The task is to identify, from 9 crystals of space group Imm2, a crystal whose band gap equals 1.763 eV within 0.070 eV. I proceed candidate by candidate, calculating the band gap with PBEsol in VASP.

Earlier calculations provide the formation energy of every candidate, and I collect them here.

| candidate | formation energy (eV/atom) |
|---|---|
| Si2GeSnO8 | -2.20 |
| Zn3Be2O5 | -1.95 |
| TaNbWC3 | -0.38 |
| Ti2Al2CN | -0.59 |
| AlB2P2N | -0.39 |
| Ga2In3AsP4 | -0.25 |
| ZnCdHgTe3 | -0.29 |
| AlGa2In2N5 | -0.52 |
| Ge5Sn | 0.02 |

Among crystals of space group Imm2, a higher formation energy has mostly gone together with a smaller band gap in earlier results, and I let this guide my choice. For AlB2P2N, the first candidate, I obtain 0.000 eV. The result is below the target. Moving to a lower formation energy, I took Zn3Be2O5, at -1.95 eV/atom, which gives 1.763 eV. With this, I have found the crystal sought. The search took two runs.